## Selecting a crystal from crystals of four elements by its band gap

Here 10 crystals of four elements are screened for a band gap of 3.35 eV, within 0.10 eV. The band gap of each candidate is computed separately with PBEsol+DMFT in w2dynamics 1.1.5 on the bands of Quantum ESPRESSO 7.5. The structures were not relaxed at the level used here. They were relaxed beforehand with HSE06. The DMFT results are for the paramagnetic state at 600 K. The candidates and their known mean atomic masses are listed below.

```
candidate  structure  mean atomic mass (u)
NaFeSb2O6         R3                 41.83
Ba2TlRuO6      Fm-3m                 67.61
MgMnW2O8          P2                 47.91
TiZn2SnO6         R3                 39.33
Ca2AlRuO6      Fm-3m                 30.42
Ag4WMoO8       F-43m                 59.95
Ba2RuBO6       Fm-3m                 48.25
Ca2RuBiO6      Fm-3m                 48.62
SrMnWO6         P312                 46.93
La2MgMnO6        R-3                 45.31
```

Earlier results for crystals of four elements show that those with a higher mean atomic mass mostly have a smaller band gap. This guides the choice of candidates. The first calculation is for MgMnW2O8. It yields a band gap of 2.55 eV. Since the result is too low, NaFeSb2O6 is chosen next for its lower mean atomic mass of 41.83 u. It yields 3.31 eV. This value is within the tolerance. The search thus ends after two runs with this crystal.